**Search among crystals that contain strontium for a target Young's modulus**

For 9 crystals that contain strontium, the question is which one has a Young's modulus of 85.73 GPa within 9.00 GPa. Runs use PBEsol with VASP 6.6.1, one crystal at a time. Earlier calculations provide the volume per atom for all candidates, as shown here.

| candidate | structure | volume per atom (Å³) |
|---|---|---|
| Ba2SrSO6 | Fm-3m | 13.46 |
| BaSrCdAs2 | P3m1 | 29.86 |
| Sr2HfTiO6 | P4mm | 12.88 |
| SrTe2 | I4/mcm | 33.46 |
| SrCrO3 | cubic perovskite | 10.85 |
| Sr2N | R-3m | 28.68 |
| BaSrHgAs2 | P3m1 | 29.97 |
| SrCaTi2O6 | Fm-3m | 11.60 |
| SrMgO2 | P4/mmm | 13.87 |

The candidates are crystals that contain strontium. Earlier results for crystals that contain strontium indicate that a larger volume per atom mostly comes with a lower Young's modulus, and this guides which candidate is tried. The search begins with Sr2HfTiO6, whose Young's modulus comes out at 230.83 GPa. The next candidate, Sr2N, has a larger volume per atom of 28.68 Å³ and gives 29.39 GPa. The next candidate, SrMgO2, has a smaller volume per atom of 13.87 Å³ and gives 181.96 GPa. Search result: none. The expected volume per atom lies between 13.87 Å³ and 28.68 Å³, according to the search rule and the values computed so far. None of the untried candidates has a volume per atom in this range. The closest value, 29.39 GPa, belongs to Sr2N.